I was looking for one among 11 crystals of space group P3m1 with a minimum direct gap of 2.14 eV, to within 0.08 eV. Each candidate was calculated in turn in FLEUR MaX-R8.1 using WC. The structures were not relaxed in these runs, as that had already been done with PBE.

I already had the mean atomic mass for all candidates:

```
candidate   mean atomic mass (u)
ZnPbTeSe                   119.8
YAl2GaN4                    33.6
YGaN2                       46.7
AlGaIn2N4                   47.8
AlGaBN3                     24.9
Al2AsP                      40.0
AlGaInP3                    50.7
Cd3Sn3Se5S                  93.4
Ga4AsP3                     55.8
ScAl2GaN4                   28.1
ZnBeO2                      26.6
```

For crystals of space group P3m1, a higher mean atomic mass had mostly gone with a smaller minimum direct gap in earlier results. I chose candidates with that in mind.

The first candidate was ZnPbTeSe, and its minimum direct gap came out as 0.85 eV. Too low, so I moved to a lower mean atomic mass and tried Ga4AsP3, whose mean atomic mass is 55.8 u. The result was 0.81 eV. The step to Ga4AsP3 led away from the target, against expectation, so the mean atomic mass did not tell the whole story. The search continued. Since the value was too low, I went for AlGaBN3, with a lower mean atomic mass of 24.9 u. It came out at 3.17 eV. From a linear estimate based on the last two results, the target corresponded to a mean atomic mass of roughly 38.4 u. The closest remaining candidate was Al2AsP, at 40.0 u, which gave 1.79 eV. Joining the last two results with a straight line gave about 36.2 u for the mean atomic mass needed. I picked YAl2GaN4 (33.6 u), the nearest one left, and got 2.09 eV. The result was within the tolerance, so the search among the crystals ended here after five runs.